This section looks for a maximum zone-centre phonon frequency without LO shift of 439.92 cm⁻¹, within 20.00 cm⁻¹, among 11 crystals with the zinc-blende structure. We compute the maximum zone-centre phonon frequency without LO shift of each candidate separately, with PBEsol in Quantum ESPRESSO.

The table below gives the bulk modulus of every candidate. These values come from earlier calculations.

\begin{tabular}{lr}
\hline
candidate & bulk modulus (GPa) \\
\hline
MgS & 57.12 \\
AlP & 86.92 \\
GaN & 187.47 \\
SiGe & 82.58 \\
BeO & 218.70 \\
SiC & 221.96 \\
HgS & 60.53 \\
GeC & 185.61 \\
InN & 136.02 \\
MgSe & 47.75 \\
HfC & 163.83 \\
\hline
\end{tabular}

Earlier results for crystals with the zinc-blende structure show that those with a higher bulk modulus mostly have a higher maximum zone-centre phonon frequency without LO shift. This guides the choice of candidate.

1. We start with GeC. The calculated maximum zone-centre phonon frequency without LO shift is 662.35 cm⁻¹.
2. Since the result is too high, SiGe comes next. Its bulk modulus of 82.58 GPa is lower. The calculation gives 406.54 cm⁻¹.
3. The last two results suggest, on a straight line, a bulk modulus of about 96.02 GPa. So AlP comes next, with 86.92 GPa. It gives 435.01 cm⁻¹.

This is the crystal that was sought.